The task is to find, among 12 crystals of the NiAs type, one with a volume per atom of 24.03 Å³ ± 0.60 Å³. The candidates are calculated one after another with MACE-MPA-0 in MACE 0.3.16. The following table gives the known mean atomic mass of every candidate.

| candidate | mean atomic mass (u) |
|---|---|
| GeSb | 97.19 |
| NbS | 62.48 |
| VSe | 64.96 |
| CoSe | 68.95 |
| CoRu | 80.00 |
| NiSn | 88.70 |
| SiGe | 50.36 |
| MgTe | 75.95 |
| ZnSe | 72.18 |
| AsTe | 101.26 |
| GaN | 41.87 |
| PbS | 119.63 |

Among crystals of the NiAs type, earlier results show a common trend: the higher the mean atomic mass, the larger the volume per atom, in most cases. This trend directs the search. First, NiSn is calculated, with a volume per atom of 17.66 Å³. The last value is too low. Choosing a higher mean atomic mass leads to AsTe, with a mean atomic mass of 101.26 u, which gives 25.86 Å³. A linear estimate places the target near a mean atomic mass of 98.46 u. The next candidate is GeSb (97.19 u), the closest of those remaining, with a result of 25.23 Å³. After three runs, the search stops. The guiding rule, applied to the results so far, calls for a mean atomic mass between 88.70 u and 97.19 u, and no candidate that remains untried has a mean atomic mass in that interval. The nearest value was found for GeSb: 25.23 Å³.